**Selecting from crystals of two elements by effective hole mass**

Problem: find one of 11 crystals of two elements with an effective hole mass of 1.639 mₑ, allowing 0.080 mₑ. Calculations use mBJ in VASP 6.6.1, one candidate at a time. Structural relaxation was carried out separately, with HSE06, prior to these calculations.

From earlier calculations, the candidates have the following band gap:

```
candidate    structure  band gap (eV)
GeTe2         P4_12_12          0.856
SnSe2            I-42d          2.211
Ta2O5             C2/m          4.643
BP         zinc blende          2.061
GeS2          P4_12_12          2.774
GeSe2         P4_12_12          1.779
CaF2          fluorite         10.226
HfO2            Pca2_1          6.059
ZrO2            Pca2_1          4.848
PbSe         rock salt          0.947
PbTe         rock salt          1.180
```

Earlier results for crystals of two elements show that those with a larger band gap mostly have a larger effective hole mass. This guides the choice of the next candidate.

1. The first candidate is PbTe. Its effective hole mass comes out as 0.134 mₑ.
2. This is too low, so a crystal with a larger band gap is tried next: ZrO2, whose band gap is 4.848 eV. It gives 2.132 mₑ.
3. From the last two results, a linear estimate gives a band gap of roughly 3.943 eV. Among the candidates left, Ta2O5 is nearest with 4.643 eV. The result is 1.666 mₑ.

Since this agrees with the target 1.639 mₑ, the crystal sought has been found.